Among 10 crystals that contain ruthenium, we want one whose maximum zone-centre phonon frequency without LO shift is 182.37 cm⁻¹, within 10.00 cm⁻¹. The maximum zone-centre phonon frequency without LO shift comes from PBEsol calculations in VASP 6.6.1, one crystal at a time. For each candidate, the bulk modulus is known from earlier work. Here are the values.

\begin{tabular}{lrr}
\hline
candidate & structure & bulk modulus (GPa) \\
\hline
RuPbO3 & cubic perovskite & 188.9 \\
RuC2 & Pmmn & 193.9 \\
ZrPtRuSi2 & I-4m2 & 209.1 \\
NiIrRu2 & P-6m2 & 322.2 \\
TiTaCuRu & P4mm & 209.8 \\
NiRuSi2 & P4/mmm & 239.4 \\
Ru3Sb & Pmmn & 259.6 \\
NiRuSiGe & P2\_1 & 202.9 \\
PdRu3 & Cu3Au type & 310.4 \\
IrRu & P4/mmm & 372.2 \\
\hline
\end{tabular}

For crystals that contain ruthenium, earlier results show that a higher bulk modulus mostly goes with a lower maximum zone-centre phonon frequency without LO shift. We use this to pick the next candidate.

First we calculate TiTaCuRu. Its maximum zone-centre phonon frequency without LO shift is 274.62 cm⁻¹. Too high. We move to a higher bulk modulus and choose NiRuSi2, whose bulk modulus is 239.4 GPa. The result is 450.57 cm⁻¹. The result for NiRuSi2 moved away from the target. This goes against the rule of thumb. So the bulk modulus is not all that counts. We continue the search. To bring the value down, we choose a crystal with a higher bulk modulus, namely PdRu3 (310.4 GPa). The result is 217.49 cm⁻¹. We draw a straight line through the last two results. It points to a bulk modulus of about 321.1 GPa. The closest remaining crystal is NiIrRu2 (322.2 GPa). Its result is 263.92 cm⁻¹. For NiIrRu2, the value went the wrong way. The rule of thumb does not hold here. The bulk modulus is not the only factor. The search goes on. Being above the target, this calls for a higher bulk modulus. IrRu, at 372.2 GPa, gives 179.55 cm⁻¹. So this crystal is the one we wanted. We stop.